We look for the biaxial strain in the (001) plane that brings the density of TiSiGe (C2/m) to 5.79 g/cm³, with a tolerance of 0.01 g/cm³, using LDA calculations in CP2K. Calculations are possible at -1.2, 0, +1.2 and +2.4 %, but not at any setting in between.

A first run at 0 % yields 5.69 g/cm³. The current value is too low, and stretching a crystal usually lowers its density. This points towards -1.2 %, where the result is 5.79 g/cm³. As this falls within the tolerance, we stop the search, having made two runs in total.